Crystals that contain bismuth screened for effective hole mass

Among 13 crystals that contain bismuth, I searched for one with an effective hole mass of 0.35 mₑ, within 0.04 mₑ. The calculations used PBE+D3(BJ) in GPAW, one candidate per run. From earlier calculations we have the minimum direct gap for each candidate:

\begin{tabular}{lr}
\hline
candidate & minimum direct gap (eV) \\
\hline
Bi2Sb2Te4SeS (Cm) & 0.3 \\
BiSCl (Pnma) & 1.9 \\
BiTeF (P6\_3mc) & 1.4 \\
Nb2BiSbCl16 (C2) & 1.6 \\
AlBBiAs (R3m) & 0.3 \\
Y2Bi2Te3Se3 (Cm) & 0.9 \\
NbBiBr8 (C2/m) & 0.4 \\
BiAsTeSe2 (R3m) & 0.4 \\
BiSbTeSe2 (P2/m) & 0.3 \\
BiI3 (R-3) & 2.4 \\
CuBiAsCl (R3m) & 0.7 \\
LuBiO3 (P3m1) & 2.0 \\
Bi2S3 (R-3m) & 0.5 \\
\hline
\end{tabular}

Earlier results tell us something about crystals that contain bismuth. When the minimum direct gap is larger, the effective hole mass is mostly larger too. I relied on that.

The search began with BiTeF. That gives 0.41 mₑ. The value is too high. Next came Y2Bi2Te3Se3, with a smaller minimum direct gap of 0.9 eV. That gives 0.37 mₑ. So this is the crystal that meets 0.35 mₑ.